### Looking among crystals of three elements for one with a given effective electron mass

The search covers 10 crystals of three elements, looking for an effective electron mass of 0.32 mₑ within 0.02 mₑ, and each candidate is calculated individually with PBEsol in GPAW. From earlier calculations, the band gap of each candidate is already known:

| candidate | structure | band gap (eV) |
|---|---|---|
| LaBN2 | P-1 | 2.1 |
| AlB2As3 | Imm2 | 0.3 |
| Si3Ge3N8 | P3 | 3.2 |
| CsBiSe2 | R-3m | 1.0 |
| Al2InAs3 | C222 | 1.1 |
| GaAsS4 | I-4 | 1.5 |
| ScInN2 | Pmm2 | 1.4 |
| InPO4 | P3_121 | 3.2 |
| Cd2SeS | R3m | 0.6 |
| Tl3I2Br | P4/mmm | 1.4 |

Since earlier results for crystals of three elements show that a larger band gap mostly comes with a larger effective electron mass, that relation is used to decide which candidate to try.

The search begins with Al2InAs3, for which the effective electron mass is 0.08 mₑ. The result is too low, so a crystal whose band gap is larger comes next. That is GaAsS4 (1.5 eV), which gives 0.66 mₑ. Being too high, this calls for a candidate with a band gap that is smaller. ScInN2, at 1.4 eV, gives 0.31 mₑ. That matches the target of 0.32 mₑ, and the search ends after three runs.